## Finding the thickness of a film with (100) faces that gives ZrSi (Pnma) a chosen mean nearest-neighbour distance

The goal is the thickness of a film with (100) faces at which ZrSi (Pnma) has a mean nearest-neighbour distance of 2.567 Å, to within 0.001 Å. Each run uses PET-MAD-S 1.6 in UPET 0.3.1. Calculations can be done for 3.5, 6.9, 10.4 and 13.9 Å and for no other setting.

We start at 3.5 Å and get 2.546 Å.

The result is too low, and the first run sat at the edge of the range. So only one direction is left. Running 6.9 Å gives 2.557 Å.

The value is still short of the target, though moving the right way. The next run, at 10.4 Å, gives 2.567 Å.

That is within the tolerance, so no further run is needed. Total: three runs.